The target is a lattice parameter a of 3.20 Å for Cr (bcc), within 0.02 Å. To find the share of Cr replaced by W that gives it, runs with PET-OMat-S in UPET were made. Runs are restricted to 0, 50, 75 and 100 %, and no intermediate settings can be computed.

The search begins at 75 %, which gives 3.12 Å. Since the value is too low and the direction is not yet known, a second run follows at 0 %, giving 2.85 Å. According to a straight line through the last two runs, about 97 % should meet the target. The run at 100 %, the closest setting, gives 3.19 Å. With this, the search is complete after three runs.